**Choosing the share of Cu replaced by Pt at which Cu4Ag3 (I4/mmm) attains a required mean nearest-neighbour distance**

At which share of Cu replaced by Pt does the mean nearest-neighbour distance of Cu4Ag3 (I4/mmm) reach 2.7946 Å, to within 0.0100 Å? Calculations with r2SCAN in VASP are used to find out. Runs are possible at 0, 25, 50, 87.5 and 100 % and at no other settings.

We begin at 0 %, which gives 2.5855 Å. With the first run already at an end of the range and its value too low, there was just one direction left to go. Moving that way to 50 % gave 2.6665 Å. That was a move in the right direction, though not a large enough one. Going further, to 87.5 %, gives 2.7555 Å. The last step went the right way but not far enough, so the next run is at 100 %, further on. It gives 2.7907 Å. This is within the tolerance of the target, and the search is complete.

For reference, the runs are gathered below in the sequence in which they were performed.

```
share replaced (%)  mean nearest-neighbour distance (Å)
0                                                2.5855
50                                               2.6665
87.5                                             2.7555
100                                              2.7907
```